From a set of 14 crystals of four elements, a crystal with an effective hole mass of 2.00 mₑ, allowing a deviation of 0.10 mₑ, is to be found. Each candidate is calculated individually in VASP 6.6.1 at the mBJ level. Relaxed structures from PBEsol served as input for the calculations reported here.

For each candidate, the minimum direct gap obtained in earlier calculations is shown below.

```
candidate           minimum direct gap (eV)
MgZnHgS3 (P3m1)                         2.0
MgZnAl4O8 (F-43m)                       6.2
Al3SbAsP (P3m1)                         1.3
ScZnInO4 (R3m)                          3.4
Sc2AlInN4 (R-3m)                        3.0
GaIn3Sb3As (Cm)                         0.4
Mg2AlGa3O8 (R-3m)                       5.7
Na2CuAuO4 (Amm2)                        2.1
TiSnPb2O6 (Imm2)                        3.0
Na2NbBiO6 (R-3)                         2.1
AlGa3SbAs3 (Pm)                         0.7
Hf2TlSbO6 (Amm2)                        3.6
Sc5GaInN7 (Cm)                          2.1
ZrSnPb2O6 (P4/mmm)                      3.5
```

Candidates are selected using a trend found in earlier results for crystals of four elements: those with a larger minimum direct gap mostly have a larger effective hole mass. For AlGa3SbAs3, the first candidate, the calculated effective hole mass is 0.19 mₑ. The last result falls short of the target. A candidate with a larger minimum direct gap is therefore calculated: ScZnInO4 (3.4 eV), which yields 2.06 mₑ. With this result inside the tolerance, the crystal is identified as the one sought, after two runs.